## Finding the strain along [010] under uniaxial stress at which TaNbO4 (Pmmm) reaches a target mean nearest-neighbour distance

We want to know at which strain along [010] under uniaxial stress the mean nearest-neighbour distance of TaNbO4 (Pmmm) comes to 2.0252 Å, allowing 0.0005 Å either way. PET-OMat-S calculations in UPET 0.3.1 will tell us. You can only run the calculation at the following settings: -0.5, 0, +0.5 and +1 %.

Our first run is at 0 %. The result is 2.0277 Å. At this point the result is too high, and stretching a crystal usually moves its atoms apart. The search therefore continues with −0.5 %, which yields 2.0249 Å. The result is within the tolerance, and the search is finished after two runs. By interpolation, the setting for exactly 2.0252 Å is about −0.446 %.